Finding the strain along the line at right angles to a shortest lattice vector under uniaxial stress at which ZrSn3S8 (single layer) reaches a target band gap

We sought the strain along the line at right angles to a shortest lattice vector under uniaxial stress at which the band gap of ZrSn3S8 (single layer) reaches 1.117 eV, within 0.009 eV, using r2SCAN calculations in VASP. Prior to these calculations, all structures were relaxed with PBE. Only the settings -1.5, -0.75, 0, +0.75 and +1.5 % are accessible in the present set of runs.

The first run, at 0 %, gives 1.076 eV. The value falls short of the target, and with a single run the direction is unknown. At +1.5 %, a second calculation gives 0.990 eV. Linear estimation from the last two results places the target near -0.72 %, so we ran -0.75 %, which yields 1.123 eV. This lies within the tolerance, and the search for 1.117 eV ended after three runs.

In the following table, the runs are collected in the order in which they were carried out.

```
strain (%)  band gap (eV)
0                   1.076
1.5                 0.990
-0.75               1.123
```